This search finds the pressure for which the lattice parameter c of CuSbS2 (R3m) equals 22.0103 Å within 0.0400 Å. Calculations: r2SCAN, VASP 6.6.1. The search is limited to 0, 2, 4 and 8 GPa. Runs at other settings are not possible.

A first calculation at 4 GPa returns 22.0933 Å. That is too high. We need a second point to see the trend and choose 8 GPa. The result is 22.2257 Å. From the last two runs, a straight line hits the target at roughly 1.5 GPa. At 2 GPa, the closest setting, the result is 21.8823 Å. The search ends without a match. The target of 22.0103 Å falls between the results for 2 GPa and 4 GPa, but both miss the tolerance. 4 GPa comes closest, at 22.0933 Å. Linear interpolation gives about 3.2 GPa for the target.